Target: a mean nearest-neighbour distance of 2.4544 Å for Ni (fcc), within 0.0020 Å, to be reached by adjusting the biaxial strain in the (110) plane. Runs use SevenNet-0 in SevenNet. The settings open to us are limited to 0, +0.5, +1 and +1.5 %.

The first run, at +0.5 %, gives 2.4675 Å. That is too high, and one run does not show which way to go, so a second run is made at +1 %. It gives 2.4577 Å. The last step went the right way but not far enough, so the next run is at +1.5 %, further on. It gives 2.4484 Å. No available setting gives 2.4544 Å within the tolerance. Between the neighbours +1 % and +1.5 % it would be reached at about +1.18 %, judging by a straight line through their results. Closest run: +1 %, 2.4577 Å.